Selection of a crystal with a required volume per atom from crystals of space group P6/mmm

The aim is to identify, among 10 crystals of space group P6/mmm, one whose volume per atom equals 14.514 Å³ within 0.400 Å³. Each candidate is calculated separately in VASP using PBEsol.

The values of the mean atomic mass, known beforehand for all candidates, are given in the table below.

```
candidate,mean atomic mass (u)
In2Ni3Sb,87.91
YNi3Rh2,78.47
La2Al3Ga3Pd4,82.80
AgSn2,115.10
FePdSn2,99.92
ZnC6,19.64
Hg,200.59
ZrCo3B2,48.27
LaPt3B,146.99
CaNi5,55.59
```

The search is guided by earlier results for crystals of space group P6/mmm: in these, a higher mean atomic mass is mostly accompanied by a larger volume per atom.

Calculated first, In2Ni3Sb gives a volume per atom of 16.762 Å³.

With the value too high, CaNi5 is chosen next for its lower mean atomic mass of 55.59 u. The calculation returns 13.149 Å³.

A linear estimate from the two most recent results places the target near a mean atomic mass of 67.80 u. The closest remaining candidate is YNi3Rh2 (78.47 u), which yields 14.400 Å³.

The result is within the tolerance, and the search ends with this crystal.